**Determination of the biaxial strain in the (100) plane at which B3As2P (Imm2) attains a prescribed density**

The biaxial strain in the (100) plane at which the density of B3As2P (Imm2) reaches 4.543 g/cm³, within 0.009 g/cm³, is determined from calculations with PBEsol+D3(BJ) in Quantum ESPRESSO. The settings accessible to the calculations are restricted to 0, +0.8, +1.6 and +2.4 %.

The initial run is performed at 0 % and gives 4.673 g/cm³.

The last value was found to be too high. This points to the side of +1.6 %, because stretching a crystal usually lowers its density, and a value of 4.548 g/cm³ was obtained with that setting.

Since the deviation from 4.543 g/cm³ is within the tolerance, this setting was accepted and the search was terminated after two runs.